## Identification of a crystal with a given ionisation energy among films with (100) faces

The search concerned 14 films with (100) faces. An ionisation energy of 5.4 eV, with a tolerance of 0.2 eV, was to be found, and the candidates were calculated one at a time at the HSE06@PBE level with GPAW 26.7.0. Structural relaxation had been performed with r2SCAN before the calculations reported here. From earlier calculations, the following values of band gap are available for the candidates.

<table>
<tr><th>candidate</th><th>crystal structure</th><th>film</th><th>band gap (eV)</th></tr>
<tr><td>Si3Sn(100)</td><td>Pmn2_1</td><td>6.0 Å, H-capped</td><td>2.04</td></tr>
<tr><td>KAuS(100)</td><td>Cmcm</td><td>9.4 Å</td><td>2.92</td></tr>
<tr><td>GeO2(100)</td><td>rutile</td><td>8.9 Å</td><td>4.04</td></tr>
<tr><td>ZrSeO(100)</td><td>P4/nmm</td><td>9.1 Å</td><td>2.02</td></tr>
<tr><td>Cd2SeS(100)</td><td>Pmn2_1</td><td>4.3 Å</td><td>2.84</td></tr>
<tr><td>AlIn2Sb3(100)</td><td>I-4m2</td><td>9.2 Å</td><td>1.32</td></tr>
<tr><td>Ga5P4N(100)</td><td>Imm2</td><td>3.7 Å</td><td>2.94</td></tr>
<tr><td>ZrSe2(100)</td><td>Pca2_1</td><td>13.3 Å</td><td>1.74</td></tr>
<tr><td>BaZrS3(100)</td><td>Pnma</td><td>10.6 Å</td><td>2.13</td></tr>
<tr><td>BaSrF4(100)</td><td>P4/nmm</td><td>6.3 Å</td><td>7.14</td></tr>
<tr><td>Cd3Se2S(100)</td><td>Imm2</td><td>6.5 Å</td><td>2.37</td></tr>
<tr><td>CO2(100)</td><td>P4_12_12</td><td>8.1 Å</td><td>6.89</td></tr>
<tr><td>AlGa4As5(100)</td><td>Imm2</td><td>6.0 Å</td><td>0.88</td></tr>
<tr><td>Mg2SeS(100)</td><td>Pmmn</td><td>9.4 Å</td><td>2.08</td></tr>
</table>

Since, for films with (100) faces, a larger band gap has mostly been accompanied by a higher ionisation energy in earlier results, candidates are chosen with this in view. Si3Sn(100) was calculated first, yielding an ionisation energy of 5.1 eV. The value falls short of the target. Accordingly, Cd3Se2S(100), whose band gap is larger at 2.37 eV, was calculated next and yielded 6.3 eV. Since the last result was too high, a candidate with a smaller band gap was taken. For Mg2SeS(100) (2.08 eV), 5.6 eV was obtained. The target of 5.4 eV is thus met within the tolerance, and the search is concluded after three runs.